Which of the 11 crystals of four elements has a band gap of 4.936 eV, to within 0.100 eV? The band gap is calculated for one candidate at a time with BLYP in Quantum ESPRESSO 7.5. All structures were first relaxed with PBEsol and then used unchanged in the calculations. The candidates, with their known values of mean atomic mass, are as follows.

```
candidate           mean atomic mass (u)
ZrHfMo2O8 (C222)                    49.1
Cs2HfCdBr6 (P-3m1)                 103.6
Hg4TeSeS2 (P3m1)                   134.1
FeCoCuPd (Pmmm)                     71.2
Ca3MgOF6 (Pmn2_1)                   25.0
YBi2ClO4 (P4/mmm)                   75.8
TiV2MoN4 (P3m1)                     37.7
CaSc2ZrO6 (P2_1/c)                  31.7
CdBiBrO2 (P2_1/m)                   86.7
Sc3Al2InN6 (P3m1)                   32.3
NbCu3SeS3 (R3m)                     57.3
```

The choice of candidate is guided by earlier results for crystals of four elements: in these, the mean atomic mass and band gap mostly move in opposite directions, so a higher mean atomic mass points to a smaller band gap.

For the first candidate, CdBiBrO2, the result is 2.664 eV.

Too low. The next choice is TiV2MoN4, whose mean atomic mass of 37.7 u is lower, and it yields 0.000 eV.

The result for TiV2MoN4 moved away from the target, contrary to the rule of thumb, so the mean atomic mass does not determine the outcome on its own. The search continues. Since the value is too low, Ca3MgOF6 is tried next because of its lower mean atomic mass of 25.0 u. Its result is 4.952 eV.

The value is close enough to 4.936 eV, so this is the crystal required.